GaAlAs2 (Cm): determination of the share of As replaced by P required for a specified density

The aim is to establish, by GFN1-xTB calculations in tblite, the share of As replaced by P at which the density of GaAlAs2 (Cm) equals 3.3 g/cm³ to within 0.1 g/cm³. Calculations can only be run at the following settings: 0, 16.7, 66.7 and 83.3 %.

We began at 16.7 %, which gives 4.3 g/cm³. This is too high, and a single run does not show which way to go, so a second run was made at 0 %. It gives 4.5 g/cm³.

Wrong direction: the next run was therefore at 83.3 %, on the opposite side, and gives 3.3 g/cm³. That is close enough to the target, and the search stops at this point.